Search over shear strain between [0001] and [1-100] for a target mean nearest-neighbour distance in Ga6AsP5 (P3m1)

At which shear strain between [0001] and [1-100] does the mean nearest-neighbour distance of Ga6AsP5 (P3m1) come to 2.379 Å, to within 0.001 Å? Calculations with WC in GPAW are used to answer this. Calculations are available only at the following settings: 0, +2.25, +4.5 and +6.75 %.

The search begins at 0 %, where the result is 2.383 Å. At the extreme setting used first, the value was too high. This leaves only the settings on one side to be tried. The run at +2.25 % gives 2.379 Å. This is close enough to the target of 2.379 Å to satisfy the tolerance. The search therefore ends, having required two runs.